For InCuSe2 (I-42d), the question is which biaxial strain in the (001) plane yields a mean nearest-neighbour distance of 2.4563 Å within 0.0008 Å. Calculations with PBEsol, carried out in VASP, provide the answer. No settings other than -1.5, -0.75, 0, +0.75 and +1.5 % were considered in the runs.

The search opens with a run at 0 %, which gives 2.4518 Å. The current value is too low, and the physics offers a clear guide here: stretching a crystal usually moves its atoms apart. Following this, the search turns to +1.5 %, where the value is 2.4601 Å. A straight line through the last two runs reaches the target at about +0.81 %. The nearest available setting is +0.75 %, which gives 2.4558 Å. That result is close enough to the target, so no further runs are needed. In total the search took three runs.